## Finding the strain along [110] under uniaxial stress that gives Ba3Zr2TiO9 (P4/mmm) the wanted volume per atom

Let's find which strain along [110] under uniaxial stress brings the volume per atom of Ba3Zr2TiO9 (P4/mmm) to 14.267 Å³, within 0.007 Å³. The calculations use r2SCAN in VASP 6.6.1. We can only run the calculation at a fixed set of settings, namely -0.5, 0, +0.5 and +1 %.

So first we try 0 %. That gives 14.215 Å³. The current value is too low. It is known that stretching a crystal usually gives it more volume. Following that, the next setting is +1 %, with a result of 14.289 Å³. A linear estimate from the last two points puts the target near +0.70 %. So we go to +0.5 %, the closest available setting, and get 14.252 Å³. Between +0.5 % and +1 % there is no other setting to try, and the target of 14.267 Å³ lies between their results. Neither is within the tolerance. The best we have is +0.5 %, with 14.252 Å³. A straight-line interpolation suggests the target would sit near +0.70 %.